**Strain along [001] under uniaxial stress as a control parameter for the band gap of Cs2YAgCl6 (Fm-3m)**

For Cs2YAgCl6 (Fm-3m), the strain along [001] under uniaxial stress is varied until the band gap comes within 0.010 eV of 3.518 eV, with each setting calculated in GPAW 26.7.0 at the PBEsol level. Runs are possible at the following settings only: 0, +1.5, +3 and +4.5 %.

The initial setting is 0 %, for which the calculation gives 3.683 eV. The first run was made at the extreme setting of the range, and the value obtained there was too high. Only settings on one side remain, so +1.5 % is run next. It gives 3.593 eV. The last two runs are joined by a straight line, which meets the target at roughly +2.8 %. A run at +3 %, the nearest available setting, yields 3.515 eV. This result is accepted as within the tolerance, and the search is concluded.

A complete record of the runs is given in the following table, ordered as they were performed.

```
strain (%)  band gap (eV)
0                   3.683
1.5                 3.593
3                   3.515
```